## Search over share of Zn replaced by Cd for a target band gap of MgZn5O6 (Cm)

Target: a band gap of 1.66 eV (within 0.06 eV) for MgZn5O6 (Cm). The share of Zn replaced by Cd is varied and each setting is calculated with HSE06 in VASP. Structures used here come from an earlier relaxation with PBE. The entries for this crystal cover 0, 40, 60, 80 and 100 % and no other settings.

The first run, at 100 %, gives 1.47 eV.

A value below the target at the end of the range leaves only one direction open. The run with 80 % comes next and gives 1.64 eV.

The result meets the target of 1.66 eV within the tolerance. The search is complete.